### Search over pressure for the minimum direct gap of Ba3B2As4 (P2_12_12_1)

For Ba3B2As4 (P2_12_12_1), the pressure giving a minimum direct gap of 1.79 eV, within 0.06 eV, was sought. The runs used HSE06@PBE in GPAW 26.7.0. The crystal structures had been relaxed with PBEsol before these calculations. Runs were available for 0, 2, 4, 6 and 8 GPa, and only for these.

The run at 6 GPa came first and yielded 1.22 eV. Since the result was too low and a single run gave no direction, a second run followed at 4 GPa. The result was 1.54 eV. Taking a straight line through the previous two runs, the target lay at about 2.4 GPa. 2 GPa was the nearest setting available and gave 1.81 eV. This lay close enough to 1.79 eV, and the search was ended after three runs.

The table below lists each run described above, in chronological order.

```
pressure (GPa)	minimum direct gap (eV)
6	1.22
4	1.54
2	1.81
```